# A crystal with a target effective electron mass among crystals of four elements

The question is which of 9 crystals of four elements has an effective electron mass of 0.42 mₑ, within 0.01 mₑ. The effective electron mass is calculated with WC in GPAW 26.7.0, one candidate at a time. Before these calculations, the structures were relaxed with HSE06, a different method.

Previous calculations provide the band gap for all candidates, as follows:

| candidate | band gap (eV) |
|---|---|
| Mg2ZnCdSe4 (I-42m) | 1.470 |
| BaAlGaO4 (P6_3) | 3.610 |
| Ba2Al3GaO8 (P3) | 3.783 |
| Ca2SiSnP4 (I-4) | 1.338 |
| Cd2SiSnP4 (I-4) | 1.072 |
| ZnCdSi2As4 (I-4) | 0.740 |
| Ba2AlGa3O8 (P3) | 3.343 |
| Nb2Co2SiGe (P-4m2) | 0.929 |
| Al2CuAuSe4 (I-4) | 0.519 |

The choice of candidates rests on earlier results for crystals of four elements: those with a larger band gap mostly have a larger effective electron mass.

The first candidate is Ba2AlGa3O8, with an effective electron mass of 0.38 mₑ. Since the value is too low, the next choice is BaAlGaO4, whose band gap is larger at 3.610 eV. The result is 0.40 mₑ. The value is too low, so a larger band gap is needed. Ba2Al3GaO8, at 3.783 eV, gives 0.42 mₑ. This is the crystal I was looking for, so the search ends here.